We asked at which pressure the lattice parameter a of Ni3Pt (Cu3Au type) reaches 3.643 Å, to within 0.002 Å, and answered this with PBE calculations in Quantum ESPRESSO. The setting can take only the values 0, 2, 4 and 6 GPa, and no other values were available for the calculations.

We started at 0 GPa, which gives 3.654 Å. Our value is too high. We know that pressure usually shortens the lattice parameters, so the next setting to try is 4 GPa, and it yields 3.631 Å.

A straight line through the last two runs reaches the target at about 1.9 GPa. The nearest available setting is 2 GPa, which gives 3.643 Å. At 2 GPa, the result of 3.643 Å lies within the tolerance, and the search ends after three runs.

Each run mentioned in the text appears in the table below, arranged in the order of calculation.

| pressure (GPa) | a (Å) |
|---|---|
| 0 | 3.654 |
| 4 | 3.631 |
| 2 | 3.643 |